Target: a minimum direct gap of 0.88 eV, within 0.06 eV. Candidates: 13 crystals of three elements. Method: LDA in GPAW 26.7.0 with local orbitals, one candidate per run. The crystal structures were relaxed beforehand with r2SCAN+rVV10.

The mean atomic mass is already known for every candidate:

| candidate | structure | mean atomic mass (u) |
|---|---|---|
| Ge2Bi2Se5 | P-3m1 | 106.45 |
| B3AsN2 | R32 | 22.56 |
| CdSnO2 | P4/nmm | 65.78 |
| SnICl | Pnma | 93.69 |
| B3PN2 | R32 | 15.24 |
| PdGeS3 | C2/m | 55.05 |
| Ge4Te3Se | Pm | 94.04 |
| Ge4Se3S | Pm | 69.94 |
| Pb2TeSe | Pmn2_1 | 155.24 |
| Sn4Se3S | Pm | 92.98 |
| Ga2SeS | P-6m2 | 62.62 |
| SnPS3 | R-3 | 49.17 |
| Ge2TeSe | Pmc2_1 | 87.96 |

The choice draws on earlier results for crystals of three elements: there, a higher mean atomic mass usually comes with a smaller minimum direct gap.

1. The first run, on Pb2TeSe, yields 0.47 eV.
2. Too low, so the search moves to a lower mean atomic mass and takes Ge4Te3Se (94.04 u), which yields 0.48 eV.
3. Since the result lies below the target, Ge4Se3S comes next, with a lower mean atomic mass of 69.94 u. Its value is 0.88 eV.

That matches the target of 0.88 eV, so this is the crystal sought. The search ends after three runs.